Goal: find the biaxial strain in the (100) plane at which the volume per atom of LaSmSb2Te2 (P4mm) equals 28.93 Å³ to within 0.05 Å³. Method: PBEsol calculations in VASP. Only the following settings can be used in a run: -1.5, -0.75, 0, +0.75 and +1.5 %.

The first setting tried is 0 %, which gives 29.21 Å³.

At this point the result is too high. It is known that stretching a crystal usually gives it more volume. Applying this, the next setting is -0.75 %, and the run gives 28.95 Å³. This lies within the tolerance around the target, and the search is complete after two runs.